### Adjusting pressure to reach a set mean nearest-neighbour distance in Sc5C3N (P6_3mc)

The question was which pressure gave Sc5C3N (P6_3mc) a mean nearest-neighbour distance of 2.123 Å, within 0.001 Å. It was answered with calculations using PBEsol in VASP. Only the settings 0, 1.5, 3 and 6 GPa were available for the runs.

A first calculation was made at 1.5 GPa. The result was 2.129 Å. The current value was too high, and pressure usually brings the atoms closer together. Accordingly, 6 GPa was chosen as the next setting. Its run gave 2.113 Å. From the last two runs, a linear estimate placed the target near 3.2 GPa. The nearest available setting, 3 GPa, gave 2.123 Å. The result lay close enough to the target of 2.123 Å, so the search stopped here.

All runs were recorded in the following table in the sequence in which they were made.

```
pressure (GPa)  mean nearest-neighbour distance (Å)
1.5                                           2.129
6                                             2.113
3                                             2.123
```